Finding the strain along [001] under uniaxial stress that gives NbPb2BiO6 (Amm2) the wanted volume per atom

Using the chgnet package with CHGNet 0.3.0, I looked for the strain along [001] under uniaxial stress at which the volume per atom of NbPb2BiO6 (Amm2) came to 18.74 Å³, allowing a deviation of 0.03 Å³. I was limited to runs at -2, -1, 0, +1 and +2 %, so no intermediate settings were tried.

Starting at −2 %, I got 18.24 Å³. Since stretching a crystal usually gives it more volume and the current value was too low, the next run went to −1 %. That run gave 18.35 Å³. A linear estimate from the previous two points gave about +2.5 %. I ran the nearest available setting, +2 %, which gave 18.74 Å³. With that run inside the tolerance, the search was complete after three runs.